For ZnIn2Se4 (I-4), the biaxial strain in the (001) plane is varied until the calculated electronic permittivity equals 6.675 within 0.004. All runs use r2SCAN in the unnamed plane-wave code. Only the following settings can be evaluated: 0, +0.75, +1.5 and +2.25 %.

The first run, at +0.75 %, gives 6.723.

This is above the target. As a single run does not show in which direction to move, a second run is made at +2.25 %. It gives 6.674. This satisfies the tolerance, and the search is concluded.